We ask which of 12 crystals that contain zirconium has a formation energy of −0.98 eV/atom, within 0.06 eV/atom. The formation energy is calculated with PET-OMat-S in UPET, one candidate at a time. As a starting point, the following table gives the mean nearest-neighbour distance of each candidate, taken from earlier calculations.

```
candidate    structure  mean nearest-neighbour distance (Å)
ZrHf2TiN4         Cmmm                                 2.22
Zr6HfRuN8         P2/m                                 2.24
ZrHf4C5         I4/mmm                                 2.32
ZrHfCo4Si4        C2/m                                 2.37
Zr2TiNbN4       P4/mmm                                 2.24
ZrTi3Co4Sb4      P-43m                                 2.56
LiZrSiP         P4/nmm                                 2.56
Zr3HfN4         P4/mmm                                 2.27
ZrNbIr2           Amm2                                 2.67
Zr3NbN4          Pm-3m                                 2.28
ZrTa3C4           Pmm2                                 2.27
ZrInFeAu          P4mm                                 2.84
```

Earlier results for crystals that contain zirconium show that those with a larger mean nearest-neighbour distance mostly have a higher formation energy. This trend guides the choice among the candidates.

Starting with Zr3HfN4, we obtain a formation energy of −1.81 eV/atom. Being below the target, this result leads us to ZrTi3Co4Sb4, which has a larger mean nearest-neighbour distance of 2.56 Å. The calculation returns −0.67 eV/atom. Being above the target, this result leads us to ZrHf4C5, which has a smaller mean nearest-neighbour distance of 2.32 Å. The calculation returns −0.99 eV/atom. The search thus ends with this crystal, which matches the target of −0.98 eV/atom within the tolerance. In total it took three runs.